Control of the band gap of ZrPbSeO2 (P4/mmm) by way of the pressure

The task is to determine the pressure that brings the band gap of ZrPbSeO2 (P4/mmm) to 0.880 eV ± 0.008 eV, by calculations with PBE in VASP 6.6.1. Only the settings 0, 3, 6 and 12 GPa can be computed.

At 0 GPa, the starting point, the result is 1.050 eV.

A value too high at the extreme setting leaves settings on one side only. Of these, 6 GPa comes next. Its result is 0.963 eV.

A linear estimate from the last two results puts the target near 11.7 GPa. The closest setting available, 12 GPa, gives 0.882 eV.

This is within the tolerance, and the search ends.